## Share of Pd replaced by Au as a handle on the density of states near the Fermi level of CaPd2Si2 (Fmmm)

I looked for the share of Pd replaced by Au that brings the density of states near the Fermi level of CaPd2Si2 (Fmmm) to 0.300 states/eV per atom, within 0.010 states/eV per atom, using PBEsol in Quantum ESPRESSO. The calculations can only be done at 0, 25, 50, 75 and 100 %. Any answer has to come from that set.

First run: 50 %, giving 0.416 states/eV per atom. The value is above the target, but a single run doesn't show the direction. A second run at 75 % gives 0.348 states/eV per atom. A straight-line fit to the last two runs points to about 93 %. The nearest setting is 100 %, with a result of 0.294 states/eV per atom. That's within the tolerance, so the search is done.